## Matching a wanted refractive index among crystals of space group Fm-3m

We search 15 crystals of space group Fm-3m for a refractive index of 2.258, allowing a deviation of 0.040. The calculations, one candidate at a time, use PBEsol in VASP 6.6.1.

The following table shows the band gap for each candidate, as obtained in earlier calculations.

| candidate | band gap (eV) |
|---|---|
| RbKCd2F6 | 3.0 |
| Cs2NaScCl6 | 4.0 |
| Cs2LiIrC6N6 | 5.4 |
| Cs2LiLaCl6 | 4.8 |
| Sr2ScNbO6 | 2.7 |
| Cs2NbSbO6 | 1.3 |
| ZrTiGe2O6 | 1.7 |
| Mg2NbAlO6 | 1.7 |
| Rb2AgSbCl6 | 1.1 |
| Sr2ScTaO6 | 3.1 |
| Cs3AlF6 | 6.5 |
| Cs2NaInF6 | 5.5 |
| RbLiTa2O6 | 2.1 |
| Cs2NaLaBr6 | 4.2 |
| K2AgSbCl6 | 1.1 |

For crystals of space group Fm-3m, earlier results suggest that a larger band gap mostly goes with a lower refractive index. This trend helps us decide which candidate to try next. The calculation for RbLiTa2O6, our first candidate, yields 2.356. Because the value is above the target, we look for a larger band gap and take Sr2ScNbO6 (2.7 eV). Its result is 2.230. This matches the target of 2.258, so the search stops after two runs.